# The mean nearest-neighbour distance across crystals that contain tantalum: looking for a given value

There are 9 crystals that contain tantalum to choose from. The target is a mean nearest-neighbour distance of 2.72 Å, with a tolerance of 0.02 Å. The candidates are calculated one after another with HISS in the unnamed plane-wave code.

For all candidates, the mean atomic mass is already available. The following table lists it.

| candidate | structure | mean atomic mass (u) |
|---|---|---|
| TaW2Mo | Heusler | 161 |
| TaN | NiAs type | 97 |
| Ti2TaC3 | Immm | 52 |
| ZrTaSi | Fmmm | 100 |
| Ta3VC4 | Pm-3m | 80 |
| TaNbN2 | Pmma | 75 |
| Ta2Pd5Ir5 | P2/c | 155 |
| Ta2V | I4/mmm | 138 |
| Ta5Nb | R-3m | 166 |

Among crystals that contain tantalum, a higher mean atomic mass mostly goes with a larger mean nearest-neighbour distance. This is known from earlier results. It helps us choose the next candidate. First, ZrTaSi is calculated. The result is 2.66 Å. The last result is below the target. So I looked for a higher mean atomic mass. Ta2V has a mean atomic mass of 138 u and gives 2.71 Å. The target of 2.72 Å is met within the tolerance. The search over crystals took two runs.